**Finding the pressure that gives LaAgO2 (R-3m) a chosen maximum zone-centre phonon frequency without LO shift**

In this search, the setting that changes is the pressure, and the goal is a maximum zone-centre phonon frequency without LO shift of 605 cm⁻¹ for LaAgO2 (R-3m), within 3 cm⁻¹. All runs use PBEsol in the unnamed code. The calculations can only be carried out at a fixed set of settings, namely 0, 2.5, 5 and 10 GPa.

Starting at 0 GPa, the calculation returns 580 cm⁻¹. The first run already used a setting at one end of the available range, and its result came out too low. That leaves only settings on one side to try, so the next run uses 2.5 GPa. It gives 597 cm⁻¹. The result has moved toward the target but has not reached it, so we continue to 5 GPa and get 614 cm⁻¹. Here the search comes up empty. The results for 2.5 GPa and 5 GPa lie on either side of 605 cm⁻¹, and there is no setting between them to try. Neither is within the tolerance, though 2.5 GPa is the closer one, with 597 cm⁻¹. Joining the two results with a straight line gives an estimate of about 3.7 GPa.